The question here is at which strain along [0001] under uniaxial stress the Fermi velocity of Si2GeC (R3m) reaches 8.4 ×10⁵ m/s, within 0.1 ×10⁵ m/s. It is answered with LDA calculations in CP2K 2026.2. For this question the available runs cover -3, -1.5, 0 and +1.5 % only.

Starting at 0 %, the calculation gives 7.9 ×10⁵ m/s. This is too low, and since a single run does not show which way to go, a second one is made at -3 %, giving 6.7 ×10⁵ m/s. By a linear estimate from the last two runs, the target should lie near +1.2 %. Using the closest available setting, +1.5 %, gives 8.4 ×10⁵ m/s. The result lies within the allowed deviation from the target, so the search ends after three runs.